Which pressure gives SrGeO3 (cubic perovskite) a mean nearest-neighbour distance of 2.0320 Å, within 0.0020 Å? This is determined with r2SCAN in GPAW 26.7.0. The settings open to calculation are 0, 5, 10 and 15 GPa, and no others.

Starting at 0 GPa gives 2.0622 Å.

The value so far is too high. Since pressure usually brings the atoms closer together, the next run uses 5 GPa, which gives 2.0457 Å.

A straight line through the last two runs reaches the target at about 9.2 GPa. The nearest available setting, 10 GPa, gives 2.0310 Å.

This is within the tolerance. The search is complete after three runs.